The question is which of 13 crystals with the half-Heusler structure has an elastic constant C12 of 49.12 GPa, within 6.00 GPa. The elastic constant C12 was calculated for one candidate at a time, with PBEsol in VASP 6.6.1.

The mean nearest-neighbour distance of each candidate is known from earlier calculations and is listed below.

| candidate | mean nearest-neighbour distance (Å) |
|---|---|
| ZrPtSi | 2.63 |
| LaNiSb | 2.82 |
| TiCoP | 2.33 |
| MnPtSb | 2.66 |
| TiPtSi | 2.53 |
| VOsSb | 2.61 |
| ZnAlAu | 2.59 |
| HfPtSi | 2.61 |
| TiPtGe | 2.56 |
| TiGaAu | 2.60 |
| TaIrSi | 2.55 |
| BaSrSi | 3.34 |
| CaMgGe | 2.91 |

For crystals with the half-Heusler structure, previous results indicate that the mean nearest-neighbour distance and the elastic constant C12 tend to move in opposite directions: where the mean nearest-neighbour distance is larger, the elastic constant C12 is mostly lower. This informs the order of candidates.

The calculation for TiPtSi, the first candidate, gives 147.24 GPa.

The value is too high. Moving to a larger mean nearest-neighbour distance, the next candidate was CaMgGe, with 2.91 Å, and it gave 17.45 GPa.

Draw a straight line through the last two points. It reaches the target at a mean nearest-neighbour distance of roughly 2.82 Å. LaNiSb, at 2.82 Å, is the closest match left. It gives 34.92 GPa.

A linear estimate from the last two points places the target near a mean nearest-neighbour distance of 2.75 Å. The closest remaining candidate is MnPtSb, at 2.66 Å, which yielded 117.16 GPa.

After four runs, the search has not found a suitable crystal. The results and the guiding rule place the wanted mean nearest-neighbour distance between 2.66 Å and 2.82 Å, yet no candidate left to try lies in that interval. The nearest value came from LaNiSb, with 34.92 GPa.